## Which share of O replaced by N gives ZnSiO3 (R3m) the gap between filled and empty levels we want?

For ZnSiO3 (R3m), which share of O replaced by N gives a gap between filled and empty levels of 0.358 eV, within 0.100 eV? I find out by running PBEsol calculations in Quantum ESPRESSO 7.5. I can only run the calculations at 0, 4.76, 8.33 and 16.67 %, so the answer must be picked from these settings.

At 16.67 %, the first result is 0.000 eV. My first run already used a setting at one end of the range, and its value came out too low. That leaves only settings on one side, so I try 8.33 % next. It gives 0.315 eV. This is within the tolerance of the target, so I stop here after two runs.